Search among 15 crystals that contain hydrogen for a mean nearest-neighbour distance of 2.11 Å (tolerance 0.06 Å). Each candidate run separately, PBE+D4 in CP2K 2026.2.

Table of candidates with mean atomic mass, known in advance:

```
candidate          structure  mean atomic mass (u)
CaAg2H2Cl2            P4/mmm                 46.96
LaH2                fluorite                 46.98
BaLiH3      cubic perovskite                 29.46
CsRb3H4                Pm-3m                 49.17
CsRbH2                P4/mmm                 55.10
Rb2CaH2Cl2            P4/mmm                 40.56
Li4HN                 I4_1/a                  7.13
MgZnH4O4                P2/m                 15.77
AgPH2O2                 C2/m                 28.81
LiH                rock salt                  3.97
LaH2                  rutile                 46.98
MgH2                  rutile                  8.77
RbH                rock salt                 43.24
CuPH2O2                 C2/m                 21.42
Sr2HN                   R-3m                 47.56
```

Previous results for crystals that contain hydrogen: higher mean atomic mass, mostly larger mean nearest-neighbour distance. Used to order the candidates.

Began with CaAg2H2Cl2, which gives 2.33 Å. Above target. The next candidate, Rb2CaH2Cl2, has a lower mean atomic mass of 40.56 u and returns 2.70 Å. Rb2CaH2Cl2 moved the result away from the target, against the rule of thumb. Mean atomic mass does not decide alone. Search continues. Since the value is too high, a lower mean atomic mass is needed. CuPH2O2, with 21.42 u, gives 1.57 Å. A line through the last two points gives mean atomic mass near 30.57 u. BaLiH3, at 29.46 u, is nearest. Result 2.14 Å. This is the crystal sought. Search closed.